Of 11 crystals that contain silicon, one was sought with a mean nearest-neighbour distance of 2.39 Å, within 0.03 Å. The mean nearest-neighbour distance was calculated candidate by candidate, using WC in GPAW.

Known beforehand, the mean atomic mass of each candidate is listed below.

| candidate | structure | mean atomic mass (u) |
|---|---|---|
| GaSiCN | P3m1 | 31 |
| Al2InSi3C3N3 | P31m | 28 |
| VNiSi | half-Heusler | 46 |
| ZrSiO4 | F-43m | 31 |
| Si5SnC6 | P31m | 28 |
| CrSi2 | fluorite | 36 |
| Si7C | P-4m2 | 26 |
| SiGeO4 | P6_3 | 27 |
| Ni2SiGe | P2_1/m | 55 |
| SiSn | CsCl type | 73 |
| RuSi | P2_13 | 65 |

Guide for the choice: in earlier results for crystals that contain silicon, those with a higher mean atomic mass mostly also had a larger mean nearest-neighbour distance.

The search began with Ni2SiGe. Result: 2.30 Å.

Below target, so the search went to RuSi, whose mean atomic mass of 65 u is higher. Result: 2.39 Å.

The value fell within the tolerance, so the search ended with this crystal.